Screening crystals of space group R3 by band gap

Among 9 crystals of space group R3, one with a band gap of 1.29 eV is sought, within 0.10 eV. The band gap comes from revTPSS runs in VASP 6.6.1, one candidate after the other. The crystal structures were relaxed beforehand with PBEsol. Known mean atomic mass of the candidates:

```
candidate,mean atomic mass (u)
YSc2AlO6,30
Li2NbBiO6,41
AlIn3O6,47
AlGaIn2Se6,80
ScAl2InO6,31
NaNb2CuO6,37
GaIn3O6,51
Hf3Ge3N8,62
Li2NbVO6,25
```

In earlier results for crystals of space group R3, mean atomic mass and band gap mostly move in opposite directions. A candidate with a higher mean atomic mass is therefore expected to have a smaller band gap.

YSc2AlO6 comes first. Its band gap is 4.61 eV. Since the value is too high, AlGaIn2Se6 is tried next for its higher mean atomic mass of 80 u. It gives 0.00 eV. Linear estimate: a mean atomic mass of about 66 u. Nearest remaining candidate: Hf3Ge3N8, at 62 u. Result: 1.32 eV. This is the crystal that was looked for, so the search ends.